This search goes through 11 single layers to find one with an ionisation energy of 6.4 eV, within 0.1 eV. The ionisation energy is calculated with PBE in SIESTA, one candidate at a time. As a preparation step, all crystal structures were relaxed with PBE+D3(BJ).

The table below collects the band gap for all candidates, known from earlier calculations.

```
candidate    band gap (eV)
ZrHfSe4                0.5
MoS2                   1.8
Bi2Te3                 1.1
MnS2                   0.7
HfSe2                  0.6
WMoS4                  1.8
MgIn2Se4               0.9
PtSnS4                 1.2
PtS2                   1.8
NaLiNb2Br12            1.4
HfIN                   0.9
```

For single layers, earlier results show a common pattern: when the band gap is larger, the ionisation energy is mostly higher as well. Let's use that to pick candidates. As a first try, ZrHfSe4 gives 5.6 eV. This is too low, so a crystal with a larger band gap is taken next: PtSnS4, with 1.2 eV. It gives 6.1 eV. Because the result is too low, we choose NaLiNb2Br12, whose band gap of 1.4 eV is larger. Its result is 6.4 eV. This crystal matches the target, which ends the search after three runs.